We want the biaxial strain in the (0001) plane at which the volume per atom of AlNi (R-3m) comes to 12.515 Å³, give or take 0.040 Å³. Calculations with EAM in LAMMPS 22 Jul 2025 should tell us. We can run the calculations at 0, +1.5, +3 and +4.5 % and at no other settings.

Our first run is at 0 %. It comes out at 12.237 Å³. So far the result is too low. We know that stretching a crystal usually gives it more volume, so that points to +3 % as the next setting. It gives 12.740 Å³. A straight line through the last two runs reaches the target at about +1.7 %. The nearest available setting is +1.5 %, which gives 12.488 Å³. That is inside the tolerance, so the search stops here after three runs.